**Searching among crystals that contain aluminium for a particular mean nearest-neighbour distance**

Among 13 crystals that contain aluminium, I looked for a mean nearest-neighbour distance of 2.66 Å to within 0.04 Å, calculating one candidate at a time with LDA in VASP. The table gives the mean atomic mass of each candidate, which I knew beforehand:

| candidate | structure | mean atomic mass (u) |
|---|---|---|
| MgHfAl2O6 | R32 | 35 |
| ZrHf2Al | Pmm2 | 119 |
| AlF3 | ReO3 type | 21 |
| CsYAl8 | C2/m | 44 |
| AlIn6Sb7 | I-4m2 | 112 |
| TaAlNiAg | F-43m | 94 |
| Al5InN6 | P4/mmm | 28 |
| Al4AsN3 | Pm-3m | 28 |
| AlIn2P3 | P3m1 | 58 |
| Al3GaB2N6 | P3m1 | 21 |
| AlGaIn2N4 | Pm | 48 |
| Al3InN4 | Pmmm | 31 |
| AlGa4In3P8 | R3m | 56 |

Earlier results offer a useful hint for crystals that contain aluminium. Those with a higher mean atomic mass mostly also have a larger mean nearest-neighbour distance, so I chose with that in mind.

1. I began with AlGa4In3P8 and got 2.37 Å.
2. Falling short of the target, I turned to a crystal with a higher mean atomic mass, AlIn2P3 at 58 u. It gives 2.43 Å.
3. That is too low, so next comes a crystal with a higher mean atomic mass: TaAlNiAg, with 94 u. It gives 2.66 Å.

That meets the target of 2.66 Å, so this crystal is the one.